Using PBEsol in GPAW 26.7.0, we calculate the formation energy of 14 crystals that contain zirconium one at a time until one comes to -2.9166 eV/atom, within 0.1000 eV/atom. For each candidate, the mean nearest-neighbour distance is available from previous calculations and is listed below.

| candidate | structure | mean nearest-neighbour distance (Å) |
|---|---|---|
| ZrTiC2 | P2/m | 2.18 |
| ZrHfNi6 | P-6m2 | 2.49 |
| ZrNbCl6 | Fm-3m | 2.42 |
| BaSrZrGeO6 | F-43m | 2.12 |
| ZrMoSi | P-62m | 2.62 |
| BaZrAl2O6 | P4/mmm | 2.00 |
| Zr2HfSiO8 | C2/m | 1.92 |
| ZrSi2Ge3 | I-4m2 | 2.45 |
| ZrNi3 | Cu3Au type | 2.61 |
| ZrHfO4 | P-4m2 | 2.07 |
| ZrHf2SiO8 | Amm2 | 1.91 |
| ZrVS8 | P422 | 2.22 |
| ZrBeSi | P6_3/mmc | 2.36 |
| ZrTaCN | R3m | 2.22 |

Within crystals that contain zirconium, earlier results show the mean nearest-neighbour distances and formation energies mostly rising together, with a larger mean nearest-neighbour distance usually meaning a higher formation energy. This is what guides our choice.

ZrNi3 goes first, with a formation energy of -0.4607 eV/atom.

Too high, so we move to a smaller mean nearest-neighbour distance and try ZrTiC2 (2.18 Å). Its result is -0.0605 eV/atom.

For ZrTiC2 the result moved the wrong way, against the rule of thumb, which shows that the mean nearest-neighbour distance does not settle everything. The search continues. To bring the result down, we choose Zr2HfSiO8, whose mean nearest-neighbour distance is smaller at 1.92 Å. The calculation gives -3.1984 eV/atom.

That is too low, so next comes a crystal with a larger mean nearest-neighbour distance: BaZrAl2O6, whose mean nearest-neighbour distance is 2.00 Å. It gives -2.9392 eV/atom.

This is the crystal we were looking for, and the search ends here.